## Finding the biaxial strain in the (0001) plane at which MgSiAs2 (R-3m) reaches a wanted density of states near the Fermi level

At which biaxial strain in the (0001) plane does the density of states near the Fermi level of MgSiAs2 (R-3m) reach 0.53 states/eV per atom, within 0.01 states/eV per atom? We answer this with PBE calculations in GPAW. Runs can be performed at 0, +1, +2 and +3 %, but not at any intermediate setting.

A first run at 0 % gives 0.42 states/eV per atom. The first run used an end setting of the range and gave a value that is too low, so only settings on one side remain. We therefore continue with +1 %, which gives 0.46 states/eV per atom. Drawing a straight line through the latest two points puts the target near +2.7 %. At +3 %, the closest setting, the result is 0.53 states/eV per atom. That result meets the target of 0.53 states/eV per atom within the tolerance, and we stop after three runs.